Locating the biaxial strain in the (100) plane at which BaCl2 (Pnma) attains a given maximum zone-centre phonon frequency without LO shift

At which biaxial strain in the (100) plane does the maximum zone-centre phonon frequency without LO shift of BaCl2 (Pnma) come to 208.32 cm⁻¹, within 0.50 cm⁻¹? This was determined from PBEsol calculations performed in Quantum ESPRESSO. Runs are available at -0.75, 0, +0.75 and +1.5 % and at no other settings.

The search started at +0.75 %, where the value obtained was 201.39 cm⁻¹.

The result lies below the target. To establish the trend, a second point was calculated at +1.5 %, giving 198.10 cm⁻¹.

A linear estimate based on the last two runs places the target near -0.83 %. We therefore calculated at -0.75 %, the closest available setting, and obtained 208.25 cm⁻¹.

The result is within the tolerance, and no further runs were needed. In total the search took three runs.